The aim is to find which of 11 point defects in crystals that contain germanium has a maximum gap near the Fermi level of 0.25 eV to within 0.03 eV. Candidates are taken one at a time and calculated with rVV10 in the unnamed code. The table below gives the distance to the site's neighbours for each candidate, taken from earlier calculations.

| candidate | crystal structure | defect | mean distance to neighbours (Å) |
|---|---|---|---|
| GeSnBi4Te8 | C2/m | P-doped, cell of 28 atoms | 2.78 |
| GeAs2Te4 | R-3m | 25% Bi | 3.19 |
| Ge2As2Te5 | P-3m1 | Sn-doped, cell of 36 atoms | 3.13 |
| GeBi2Te4 | R3m | 25% As | 3.06 |
| Sc2GeSb2Te7 | P3m1 | I-doped, cell of 36 atoms | 3.06 |
| GeSb4Te7 | P-3m1 | Mg-doped, cell of 48 atoms | 3.04 |
| GeSnO2 | P4/nmm | F-doped, cell of 32 atoms | 2.31 |
| GeSnI2Br2 | P2/m | Ga-doped, cell of 24 atoms | 3.00 |
| Ge4Se3S | Pm | 16.7% Cl | 2.94 |
| Ge2SeS | P2_1/m | Sb-doped, cell of 32 atoms | 2.65 |
| Ge8Te3Se3S2 | Pm | 6.25% Bi | 2.99 |

In point defects in crystals that contain germanium, as earlier results show, the maximum gap near the Fermi level mostly decreases as the distance to the site's neighbours becomes larger. This served as our guide in the search.

The first candidate is F-doped GeSnO2, and its maximum gap near the Fermi level comes out as 0.86 eV.

To bring the value down, we take P-doped GeSnBi4Te8, which has a larger distance to the site's neighbours (2.78 Å). This gives 0.43 eV.

A linear estimate from the last two results gives a distance to the site's neighbours of about 2.98 Å. The closest remaining candidate is Ge8Te3Se3S2 with 6.25% Bi, at 2.99 Å. It gives 0.41 eV.

The result is above the target. We therefore pick Sn-doped Ge2As2Te5, whose distance to the site's neighbours is larger at 3.13 Å, and obtain 0.29 eV.

The next candidate is chosen with a straight line through the last two results, which meets the target at a distance to the site's neighbours of about 3.18 Å. This is closest to GeAs2Te4 with 25% Bi (3.19 Å), which gives 0.24 eV.

This is the crystal we were looking for, so the search ends here.